## Al3GaAs3P (Cm): ionisation energy against thickness of a film with (010) faces

We search for the thickness of a film with (010) faces that brings the ionisation energy of Al3GaAs3P (Cm) to 5.358 eV. The tolerance is 0.002 eV. All runs use PBE in VASP. The settings available for runs are 4, 6, 8 and 10 Å, and no others.

The search begins with a run at 10 Å, which gives 5.306 eV.

The first run sat at the edge of the available settings. Its value came out too low. All remaining candidates lie on one side, and 6 Å is next. It yields 5.358 eV.

The target of 5.358 eV is reached at 6 Å, where the value is 5.358 eV.